The aim is to find, among 10 crystals that contain yttrium, one whose effective electron mass equals 0.410 mₑ within 0.040 mₑ. Candidates are calculated one at a time with r2SCAN+rVV10, using VASP 6.6.1. The calculations start from structures previously relaxed with PBEsol. For each candidate, the band gap from earlier calculations is given below.

| candidate | structure | band gap (eV) |
|---|---|---|
| YSc3B2N6 | Cm | 2.40 |
| CsKY2Cd2N4 | I-42m | 0.46 |
| YGaN2 | R-3m | 1.98 |
| YTaO4 | I4_1/a | 4.83 |
| YScGaN3 | Imm2 | 1.37 |
| YScN2 | P3m1 | 0.33 |
| YAl2GaN4 | Cm | 2.60 |
| Y2Ga3InN6 | P31m | 1.32 |
| YAlN2 | R-3m | 1.10 |
| YSc2In2N5 | Cm | 1.61 |

Earlier results for crystals that contain yttrium show that those with a larger band gap mostly have a larger effective electron mass. This guides the choice of candidates.

CsKY2Cd2N4 is calculated first and gives an effective electron mass of 0.251 mₑ. The value is too low. We therefore turn to YAlN2, whose band gap is larger at 1.10 eV, and obtain 0.333 mₑ. Drawing a straight line through the last two points gives a band gap of about 1.70 eV for the target. YSc2In2N5, with 1.61 eV, is the nearest of those left and gives 0.475 mₑ. From the last two results, a linear estimate suggests a band gap of about 1.38 eV. Among the remaining crystals, YScGaN3 (1.37 eV) is closest, and its value is 0.377 mₑ. The search is thus complete after four runs, with this crystal as the result.